Step by step: reaching a chosen volume per atom in Na2YAuCl6 (Fm-3m) by changing the pressure

At which pressure does the volume per atom of Na2YAuCl6 (Fm-3m) reach 26.9 Å³, within 0.2 Å³? We answer this with calculations using PBE in VASP 6.6.1. Runs are available at 0, 2, 4 and 6 GPa and at no other settings.

We start at 0 GPa and get 30.1 Å³. The value so far is too high. We know that pressure lowers the volume per atom, so the next setting to try is 4 GPa. It gives 27.0 Å³. This result is close enough to the target, so the search stops after two runs.